This report follows a search among 13 crystals that contain magnesium. The target is a density of 4.832 g/cm³ within 0.100 g/cm³, and we calculate each candidate with PBE in Quantum ESPRESSO. For every candidate, the mean atomic mass is known in advance. The table lists it.

| candidate | structure | mean atomic mass (u) |
|---|---|---|
| KMgCl3 | cubic perovskite | 33.95 |
| La4MgHgSe8 | I-4 | 100.88 |
| MgCN2 | R-3m | 16.08 |
| MgZnAl4O8 | F-43m | 23.26 |
| MgH4Cl2O2 | C2/m | 14.58 |
| Mg6CdFeO8 | P4/mmm | 27.63 |
| MgIn2O4 | spinel | 45.42 |
| MgZnGa4O8 | F-43m | 35.47 |
| Mg2SnO4 | Pbam | 33.05 |
| Mg3ZnO4 | Cmmm | 25.29 |
| MgHfAl2O6 | Imm2 | 35.28 |
| MgMn2F6 | P-3m1 | 27.57 |
| MgZn3SnO6 | R3m | 39.56 |

Among crystals that contain magnesium, a higher mean atomic mass mostly goes with a higher density, according to earlier results. The search uses this to pick candidates.

1. The search begins with MgMn2F6. Its density is 3.999 g/cm³.
2. We are below the target and move to a higher mean atomic mass: MgZn3SnO6, at 39.56 u, yields 5.340 g/cm³.
3. By linear estimate from the last two results, the target lies near a mean atomic mass of 35.02 u. The closest remaining candidate, MgHfAl2O6 at 35.28 u, gives 5.968 g/cm³.
4. Against the rule of thumb, MgHfAl2O6 takes us further from the target. The mean atomic mass is clearly not all that counts, and we go on. To bring the value down, we take Mg6CdFeO8, a crystal with a lower mean atomic mass of 27.63 u. The result is 4.407 g/cm³.
5. A linear estimate from the last two results suggests a mean atomic mass of roughly 29.71 u. The closest remaining candidate is Mg2SnO4, with 33.05 u, whose calculation yielded 4.766 g/cm³.

The result for Mg2SnO4, 4.766 g/cm³, meets the target of 4.832 g/cm³, so we stop here.